## Pressure required for a target volume per atom in W2MoO9 (P4/mmm)

The question considered is which pressure brings the volume per atom of W2MoO9 (P4/mmm) to 14.07 Å³, with a tolerance of 0.03 Å³. It is answered by PET-OMat-S calculations in UPET. Calculations are available only at the following settings: 0, 2, 4 and 8 GPa.

The search begins at 0 GPa, where the result is 14.21 Å³. As pressure lowers the volume per atom, and the value obtained so far was too high, the search continued with 2 GPa. The result was 14.07 Å³. This is within the tolerance, and the search ends here.